## Finding the biaxial strain in the (110) plane for a target density in Cs2AgSbCl6 (Fm-3m)

At which biaxial strain in the (110) plane does the density of Cs2AgSbCl6 (Fm-3m) come to 3.806 g/cm³, within 0.006 g/cm³? This is answered with calculations in VASP 6.6.1, using r2SCAN. Calculations are available only at -1, 0, +1 and +2 %.

The search starts at 0 %. The result is 3.845 g/cm³. The current value is too high. From physics, stretching a crystal usually lowers its density. The search therefore moves to +2 %. This run gives 3.765 g/cm³. Drawing a straight line through the last two results gives about +1.0 % for the target. The nearest setting available is +1 %. It yields 3.805 g/cm³. This is within the tolerance of the target. The search stops here.